Which of 12 crystals of three elements has a volume per atom of 12.8 Å³, within 0.6 Å³? I worked through them one at a time with PBE+U calculations in VASP. Here are the candidates with their known mean atomic mass:

| candidate | structure | mean atomic mass (u) |
|---|---|---|
| EuY2Se4 | Pnma | 92.24 |
| Eu4Rh7As6 | Im-3m | 104.57 |
| Sr4Mn9O17 | C2 | 37.23 |
| Ti2VO5 | Cmcm | 28.33 |
| Eu3Al4Pt4 | Cmcm | 122.19 |
| GdAl8Tc4 | I4/mmm | 58.55 |
| Mn6SnO8 | Immm | 38.42 |
| Mn3BiO6 | P6_3mc | 46.98 |
| EuAu2B2 | Fddd | 113.50 |
| LuNi2O4 | C2/m | 50.91 |
| Cs2Ni2O3 | P2_1/c | 61.60 |
| GdVO4 | I4_1/amd | 45.36 |

I chose the next candidate using a trend from earlier results: for crystals of three elements, a higher mean atomic mass mostly means a larger volume per atom.

1. The first run, on Mn6SnO8, gives 15.4 Å³.
2. Since the value is too high, the next choice is Ti2VO5, whose mean atomic mass is lower at 28.33 u. The result is 12.0 Å³.
3. Linearly, the last two results point to a mean atomic mass of about 30.70 u. The nearest remaining crystal is Sr4Mn9O17 with 37.23 u. It comes out at 13.2 Å³.

This is the one, and the search ends here.